Among 10 crystals of space group Pm-3m, one with a density of states near the Fermi level of 0.48 states/eV per atom, within 0.03 states/eV per atom, was searched for by calculating candidates one by one with PBE in GPAW. Earlier calculations provide the mean nearest-neighbour distance for every candidate, as given below.

```
candidate	mean nearest-neighbour distance (Å)
Ti3TlC	2.3045
Sc3NbN4	2.2294
TaMo3C4	2.1975
Cr3GaN	2.0717
Cr3AlN	2.0720
GaCd3N	2.5071
CaNi3C	2.1430
ScSn3N4	2.3967
S	2.5781
Cr3InN	2.1231
```

Guided by earlier results for crystals of space group Pm-3m, candidates were chosen on the basis that a larger mean nearest-neighbour distance mostly goes with a lower density of states near the Fermi level among them. We began with Cr3InN, whose density of states near the Fermi level comes out as 1.16 states/eV per atom. Being too high, the value calls for a larger mean nearest-neighbour distance. For GaCd3N, with 2.5071 Å, the result is 0.61 states/eV per atom. Next, S was chosen for its larger mean nearest-neighbour distance of 2.5781 Å, since the previous value was too high. It yields 0.47 states/eV per atom. With this result within the tolerance, the crystal meets the target of 0.48 states/eV per atom, and no further candidates were examined.